The aim is to find the biaxial strain in the (001) plane at which CrW3C2N2 (Fmm2) reaches an in-plane stress of −23.462 GPa, to within 2.000 GPa. We use PBE calculations, run in CP2K. Calculations are only available at the following settings: -2.4, -1.2, +1.2 and +2.4 %.

To begin with, we calculate at +2.4 % and get 19.200 GPa. So far the result is too high. We know that more stretching needs more tensile stress, and that points the search toward −1.2 %. The run with −1.2 % gave −11.082 GPa. The linear estimate from the last two runs is about −2.7 %. The nearest setting we can use is −2.4 %, and it gives −23.197 GPa. This is close enough to the target of −23.462 GPa, and the search ends after three runs.